### A screen of crystals of three elements for a chosen longitudinal speed of sound

Using SevenNet-l3i5 in SevenNet, the longitudinal speed of sound was computed candidate by candidate to find, among 10 crystals of three elements, one at 8.732 km/s within 0.200 km/s.

The following table lists the candidates together with their mean nearest-neighbour distance, taken from earlier calculations.

```
candidate     structure  mean nearest-neighbour distance (Å)
Co2NiRu2            R3m                                2.526
FeRhGe            P-62m                                2.512
BaTiSe3            P3m1                                2.761
Hf8AlGa3           P422                                2.787
Al5CoCu              Cm                                2.512
TiNiGe     half-Heusler                                2.436
NbAgRu2         Heusler                                2.751
NaAlO2             R-3m                                2.059
TiMoN2            P-3m1                                2.154
AlBP2             P-4m2                                2.054
```

Among crystals of three elements, a larger mean nearest-neighbour distance had mostly gone with a lower longitudinal speed of sound in earlier results, and this was used to select the next candidate. First, 5.134 km/s was obtained for Co2NiRu2. The value lay below the target, and the search moved to a smaller mean nearest-neighbour distance. The candidate AlBP2, with a mean nearest-neighbour distance of 2.054 Å, gave 8.826 km/s. This crystal was accordingly the one sought, and no further candidates were examined after two runs.